### Finding the pressure that gives CuPt3 (Pmmm) the wanted lattice parameter c

This entry tracks the search for the pressure that brings the lattice parameter c of CuPt3 (Pmmm) to 5.4848 Å, within 0.0030 Å, using MEAM calculations in LAMMPS 22 Jul 2025. Keep in mind that results exist only at 0, 2.5, 5, 7.5 and 10 GPa.

The search begins at 0 GPa, with a result of 5.5012 Å. The value so far is too high. Since pressure usually shortens the lattice parameters, the next setting to try is 5 GPa, which gives 5.4717 Å.

Going by a straight line through the last two runs, the target should be at about 2.8 GPa. Running at the nearest setting, 2.5 GPa, gives 5.4858 Å. That is within the tolerance, so the search stops here.